**Screening crystals of three elements for a specified density**

A crystal with a density of 3.7 g/cm³, within 0.4 g/cm³, was sought among 13 crystals of three elements. The density was calculated for one candidate after another with r2SCAN in the unnamed plane-wave code. Known values of the mean atomic mass for all candidates are listed below.

| candidate | structure | mean atomic mass (u) |
|---|---|---|
| Si4GeSn | P-1 | 50.6 |
| GaAlP2 | Pmn2_1 | 39.7 |
| Ag5AuSn2 | Pmm2 | 121.7 |
| TiZnNi2 | Heusler | 57.7 |
| Al4SiC2 | R3m | 22.9 |
| Cd4HgSe5 | Imm2 | 104.5 |
| BaPd2As2 | P4/mmm | 100.0 |
| HfSi3C4 | P3m1 | 38.8 |
| TaInRu2 | Heusler | 124.5 |
| TaW2Mo | P4mm | 161.1 |
| MgTiO3 | R-3 | 24.0 |
| YAlO3 | R-3c | 32.8 |
| TiIrSi2 | Pmmm | 74.1 |

The candidates were chosen with the help of earlier results for crystals of three elements, in which a higher mean atomic mass mostly goes together with a higher density.

The search was started with Ag5AuSn2, which gave 10.7 g/cm³. Too high a result was obtained, and the next candidate, GaAlP2, was picked for its lower mean atomic mass of 39.7 u. Its result is 3.2 g/cm³. A straight line through the last two results puts the target at a mean atomic mass of about 45.2 u. Of the candidates left, Si4GeSn comes nearest (50.6 u), and it gave 3.7 g/cm³. With this value the target of 3.7 g/cm³ is reached within the tolerance, and this crystal was taken as the answer after three runs.